**Matching a wanted ionisation energy across films that contain aluminium**

The task is to find, among 11 films that contain aluminium, a crystal whose ionisation energy is 5.170 eV within 0.100 eV. Each candidate is calculated in turn with PBEsol, using CP2K. Table: band gap for each candidate, taken from earlier calculations.

| candidate | crystal structure | film | band gap (eV) |
|---|---|---|---|
| Al5AsP4(100) | I-4 | 8.7 Å | 0.53 |
| AlPO4(110) | C222_1 | 5.1 Å | 5.68 |
| AlGaO3(100) | C2/m | 11.8 Å | 3.13 |
| MgAlInO4(11-20) | R3m | 6.6 Å | 1.85 |
| LaAlO3(11-20) | R-3c | 5.4 Å | 3.75 |
| AlAgTe2(11-20) | P3m1 | 8.8 Å | 1.14 |
| Al2SiO5(001) | Cmcm | 9.1 Å | 5.12 |
| AlGa4As5(100) | I-4 | 13.5 Å | 0.77 |
| AlIn3As2P2(010) | Cm | 10.4 Å | 0.85 |
| AlIn2As2P(010) | Imm2 | 12.5 Å | 0.99 |
| AlHO2(010) | Pnma | 4.3 Å | 3.84 |

Guide for the search: in earlier results for films that contain aluminium, a larger band gap mostly came with a higher ionisation energy.

The calculation for Al2SiO5(001), the first candidate, gives 8.165 eV. Too high, so we move to a smaller band gap. For MgAlInO4(11-20), with 1.85 eV, the result is 5.894 eV. A straight line through the last two results puts the target at a band gap of about 0.81 eV. Of the remaining candidates, AlIn3As2P2(010) comes nearest, at 0.85 eV, and gives 5.201 eV. This crystal is the one sought, and the search ends.